Using VASP with SCAN, we locate the pressure at which PdTe2 (CdI2 type) reaches a lattice parameter a of 4.010 Å to within 0.003 Å. The available settings are limited to 0, 1.5, 3 and 6 GPa.

We start at 0 GPa and obtain 4.045 Å. So far the result is too high. From physics, pressure usually shortens the lattice parameters. This points to 3 GPa, and the run gives 4.009 Å. This lies within the tolerance of the target, and the search ends here.